## Finding the share of Br replaced by Cl that gives NaBr (rock salt) the refractive index we want

For NaBr (rock salt), we look for the share of Br replaced by Cl that brings the refractive index to 1.72, within 0.01. Each run uses PBEsol in VASP. The settings we can actually compute are 0, 25, 50, 75 and 100 %, and that is the full list.

We begin with 75 %, which gives 1.63. We're below the target, but with a single run we can't tell which direction helps. So we run at 25 % and get 1.69. We move in the right direction, just not far enough. Next comes 0 %, and it gives 1.72. We are within the tolerance now, so we can stop. In total it takes three runs.